Finding the biaxial strain in the (0001) plane that gives Zn2GeSnO6 (R3) its wanted band gap

For Zn2GeSnO6 (R3), we search for the biaxial strain in the (0001) plane that brings the band gap to 1.29 eV, within 0.01 eV. Each run uses vdW-DF-cx in SIESTA 5.4.2. A relaxation with PBEsol precedes these calculations and supplies the structures. Only the settings -1.6, -0.8, 0, +0.8 and +1.6 % are available for a run, and the search stays within them.

A first run at 0 % returns 1.42 eV.

Too high, and with only one run we cannot yet choose a direction. At +1.6 %, the second run yields 1.30 eV.

That is close enough to the target of 1.29 eV, and the search ends here.